The aim is to find the biaxial strain in its plane at which GaSe (single layer) has a maximum zone-centre phonon frequency without LO shift of 301.21 cm⁻¹, to within 0.70 cm⁻¹. I use LDA in SIESTA 5.4.2. The settings I can compute are limited to 0, +1, +2 and +4 %.

Starting at 0 %, I get 316.13 cm⁻¹. My first run used the setting at one end of the range, and its result came out too high. That leaves only settings on one side, so I ran +1 % next, which gives 312.18 cm⁻¹. Drawing a straight line through the last two results puts the target near +3.8 %. At +4 %, the nearest setting, I obtain 301.42 cm⁻¹. That is within the tolerance, so the search ends here.